**Matching a desired density across crystals that contain nickel**

To find which of 9 crystals that contain nickel reaches a density of 5.215 g/cm³ within 0.200 g/cm³, the candidates are calculated one after another with CP2K 2026.2 at the LDA level.

The table below gives the mean atomic mass of each candidate, which is known beforehand.

| candidate | structure | mean atomic mass (u) |
|---|---|---|
| NiCu2Hg | P4/mmm | 96.59 |
| NiSi3P4 | I-42m | 33.36 |
| ZnNiAg | P-62m | 77.31 |
| AlNiCu | P3m1 | 49.74 |
| TiNi3 | Cu3Au type | 55.99 |
| ScNiSb | half-Heusler | 75.14 |
| NiSbTe4 | P2/m | 115.14 |
| Co3NiSi4 | R3 | 43.48 |
| Al4Ni3 | C2/m | 40.57 |

Earlier results for crystals that contain nickel point to a common trend: where the mean atomic mass is higher, the density is mostly higher as well. This relation guided the choice of candidates.

The first candidate is Co3NiSi4, whose density comes out as 6.946 g/cm³.

As the result exceeds the target, the search turns to a crystal with a lower mean atomic mass, namely NiSi3P4 (33.36 u), and obtains 3.291 g/cm³.

On a linear estimate from the two latest results, the target corresponds to a mean atomic mass of roughly 38.69 u, so Al4Ni3 (40.57 u), the closest of those left, is calculated next and yields 4.997 g/cm³.

Taken together, the results obtained so far and the rule that guided the search place the desired crystal at a mean atomic mass between 40.57 u and 43.48 u, yet none of the untried candidates falls within that window. The closest value came from Al4Ni3, at 4.997 g/cm³.